This search covers 9 crystals that contain gold. The aim is a Debye temperature of 108.60 K, within 9.00 K, calculated with r2SCAN in VASP, one crystal after another. Earlier calculations give the volume per atom for each candidate, listed in the table below.

```
candidate     structure  volume per atom (Å³)
LaAu3            P4/mmm                22.583
Co3Au        Cu3Au type                12.672
InAu3        Cu3Au type                18.428
AuPd3        Cu3Au type                15.599
Ni3Au        Cu3Au type                12.295
AuSn               R-3m                22.808
ScAuSn     half-Heusler                22.563
AuPd3              Cmmm                15.625
InAu2            I4/mmm                19.405
```

For crystals that contain gold, earlier results link a larger volume per atom to a lower Debye temperature in most cases. That guides which candidate comes next.

Starting candidate Co3Au. Result: 379.71 K. Since the value is too high, we try LaAu3, which has a larger volume per atom (22.583 Å³). Result: 114.51 K. That matches 108.60 K, and the search ends with this crystal after two runs.